We want the strain along [111] under uniaxial stress at which BeTe (zinc blende) has a phonon-limited electron mobility at 300 K across the stress of 449 cm²/(V s), give or take 5 cm²/(V s), and find it with PBEsol in Quantum ESPRESSO 7.5. The mobility also draws on other calculations: HSE06 bands from VASP, and GGA electron–phonon couplings from Quantum ESPRESSO. The set of possible runs is fixed: -1, -0.5, 0, +0.5 and +1 %.

The first run, at 0 %, gives 459 cm²/(V s).

Too high, then, and with one run there is no telling which direction helps. A run at +1 % follows and yields 408 cm²/(V s).

The target lies between the results at 0 % and +1 %, so the next run is at +0.5 %, in between. It gives 433 cm²/(V s).

Since 0 % and +0.5 % are next to each other among the settings and the target of 449 cm²/(V s) lies between their results, there is nothing further to try. Neither is within the tolerance. The nearer result is 459 cm²/(V s), for 0 %, and a straight line between the two reaches the target at about +0.19 %.

The table below lists every run described above, in the order they were carried out.

| strain (%) | phonon-limited electron mobility at 300 K across the stress (cm²/(V s)) |
|---|---|
| 0 | 459 |
| 1 | 408 |
| 0.5 | 433 |